Selecting from crystals with the Heusler structure that contain tin on the basis of density of states near the Fermi level

Here 8 crystals with the Heusler structure that contain tin are searched for a density of states near the Fermi level of 0.38 states/eV per atom, within 0.02 states/eV per atom, with one candidate at a time calculated by AM05 in SIESTA 5.4.2. For each candidate, earlier calculations give the mean nearest-neighbour distance shown in the table.

```json
[
  {"candidate": "CuPd2Sn", "mean nearest-neighbour distance (Å)": 2.699},
  {"candidate": "HfRu2Sn", "mean nearest-neighbour distance (Å)": 2.762},
  {"candidate": "Co2CuSn", "mean nearest-neighbour distance (Å)": 2.543},
  {"candidate": "FeRu2Sn", "mean nearest-neighbour distance (Å)": 2.668},
  {"candidate": "MnNi2Sn", "mean nearest-neighbour distance (Å)": 2.590},
  {"candidate": "CuAu2Sn", "mean nearest-neighbour distance (Å)": 2.830},
  {"candidate": "CuAg2Sn", "mean nearest-neighbour distance (Å)": 2.812},
  {"candidate": "Ni2CuSn", "mean nearest-neighbour distance (Å)": 2.558}
]
```

Since earlier results for crystals with the Heusler structure that contain tin show a larger mean nearest-neighbour distance mostly going with a lower density of states near the Fermi level, the candidates are chosen accordingly.

First comes CuAg2Sn, with a density of states near the Fermi level of 0.22 states/eV per atom.

With the result below the target, CuPd2Sn is chosen for its smaller mean nearest-neighbour distance of 2.699 Å. It gives 0.38 states/eV per atom.

The crystal thus meets the target within the tolerance, and the search ended.